### Which of the crystals of space group I4/mmm had the wanted density

To find which of 11 crystals of space group I4/mmm reached a density of 4.17 g/cm³, within 0.40 g/cm³, candidates were calculated singly with PBEsol in VASP. The mean atomic mass was already known for every candidate, as the table below lists.

```
candidate,mean atomic mass (u)
Rb5Sr2Bi3,123
AlAu2,140
Cs2InAgCl4F2,67
Pd3Pt,129
Ca2CuCl2O2,35
BaSe2,98
La4Co3O10,52
Ti4TaC5,43
Fe2PdPt,103
Mg3Zn2Se5,60
Sr2TiN2F2,41
```

Among crystals of space group I4/mmm, a higher mean atomic mass had mostly gone together with a higher density in earlier results. The search made use of this. The search began with BaSe2, which gave 5.14 g/cm³. Since the value was above the target, Cs2InAgCl4F2 was tried next, with a lower mean atomic mass of 67 u. The result was 4.42 g/cm³. This crystal met the target, and the search ended there.